The goal is the biaxial strain in the (11-20) plane at which Zr3CN2 (P-3m1) has a volume per atom of 12.25 Å³, to within 0.03 Å³. Each run uses PBEsol in Quantum ESPRESSO 7.5. Only -1.5, -0.75, 0, +0.75 and +1.5 % are open to calculation.

Start at 0 %. This gives 12.12 Å³. The result is too low, and stretching a crystal usually gives it more volume. So +1.5 % is the next setting. It yields 12.37 Å³. Assuming a straight line through the last two runs, the target falls at about +0.78 %. The nearest setting, +0.75 %, gives 12.24 Å³. That is within the tolerance, so no further run is needed. Total: three runs.